## Identifying a crystal with a given band gap among crystals that contain zinc

Using LAK in VASP 6.6.1, we calculated the band gap for one candidate at a time in order to find which of 16 crystals that contain zinc reaches 4.0 eV within 0.1 eV. Prior to these calculations, all structures were relaxed with PBEsol. For each candidate the mean atomic mass is already available, and the values are listed below.

```json
[
  {"candidate": "ZnSnO3 (R32)", "mean atomic mass (u)": 46},
  {"candidate": "Zn2SeS (R3m)", "mean atomic mass (u)": 60},
  {"candidate": "Zn5SeS4 (R3m)", "mean atomic mass (u)": 53},
  {"candidate": "Mn3Zn4Au (Cmmm)", "mean atomic mass (u)": 78},
  {"candidate": "Zr6ZnNi (Pm-3)", "mean atomic mass (u)": 84},
  {"candidate": "ZnNiW6 (Pm-3)", "mean atomic mass (u)": 153},
  {"candidate": "ZnPbSe2 (P3m1)", "mean atomic mass (u)": 108},
  {"candidate": "Na2Zn2CS (P4mm)", "mean atomic mass (u)": 37},
  {"candidate": "ZnAlGa3CdO8 (R3m)", "mean atomic mass (u)": 39},
  {"candidate": "Zn3Hg3Se5S (P3m1)", "mean atomic mass (u)": 102},
  {"candidate": "Mg2ZnBe2O5 (Imm2)", "mean atomic mass (u)": 21},
  {"candidate": "TiZnO3 (R3c)", "mean atomic mass (u)": 32},
  {"candidate": "TiZnO3 (R-3)", "mean atomic mass (u)": 32},
  {"candidate": "Zn3CdO4 (P3m1)", "mean atomic mass (u)": 47},
  {"candidate": "ZnSe (P6_3mc)", "mean atomic mass (u)": 72},
  {"candidate": "MgZnSn2O6 (R3)", "mean atomic mass (u)": 42}
]
```

The selection relied on a trend seen in earlier results for crystals that contain zinc, in which a higher mean atomic mass usually accompanies a smaller band gap.

For the first candidate, Mn3Zn4Au, the calculation gave 0.0 eV.

To raise the value, a candidate with a lower mean atomic mass was selected. Mg2ZnBe2O5, with 21 u, gave 3.9 eV.

As the value lies within the tolerance, this is the crystal sought, found after two runs.